At which biaxial strain in the (100) plane does the strain normal to the plane of W2Si3Ge (Amm2) reach −1.09 %, within 0.10 %? We answer this with PET-OMAD-S calculations in UPET. The calculations cover only the settings -3, -1.5, +1.5 and +3 %.

The search opens with a run at −3 %. It yields 1.15 %.

The value so far is too high. Since a crystal that is stretched in a plane usually gets thinner across it, the next run moves to +1.5 %, which gives −0.57 %.

A straight line through the two latest runs meets the target near +2.9 %. The closest setting on offer is +3 %. It returns −1.14 %.

Here the result reaches the target of −1.09 % within the tolerance, and the search ends.